Among 8 crystals that contain magnesium, one with a band gap of 4.08 eV, within 0.20 eV, was searched for by calculating candidates one by one with revPBE in SIESTA. As a starting point, the following table gives the mean nearest-neighbour distance of each candidate from earlier calculations.

```
candidate    structure  mean nearest-neighbour distance (Å)
Mg6TeS5           P3m1                               2.5246
MgTl2C2          P-3m1                               2.4253
Mg2Zn2TeSe3         Cm                               2.5956
CaMg2         P6_3/mmc                               3.2826
Mg2ZnO3           Immm                               2.1479
MgSiO3            C2/m                               1.7999
CaMgF4          P4/mmm                               2.2833
Mg2ZnCdSe4          Pm                               2.5772
```

Guided by earlier results for crystals that contain magnesium, candidates were chosen on the basis that a larger mean nearest-neighbour distance mostly goes with a smaller band gap among them.

We began with MgTl2C2, whose band gap comes out as 0.00 eV. With the value below the target, we turned to MgSiO3, whose mean nearest-neighbour distance is smaller at 1.7999 Å, giving 4.05 eV. Since its value matches the target of 4.08 eV within the tolerance, this crystal is the one that was looked for.